Aim of this series: the biaxial strain in the (0001) plane giving In2AsN (P3m1) an in-plane stress of -0.684 GPa within 0.100 GPa, found from runs with PBEsol in VASP. Only the settings -1, -0.5, +0.5 and +1 % were available for runs.

A first calculation at -1 % gave -1.346 GPa. Since the value was too low and more stretching needs more tensile stress, the setting was moved to -0.5 %. That run gave -0.666 GPa. The search ended here, since the result was inside the tolerance. Total: two runs.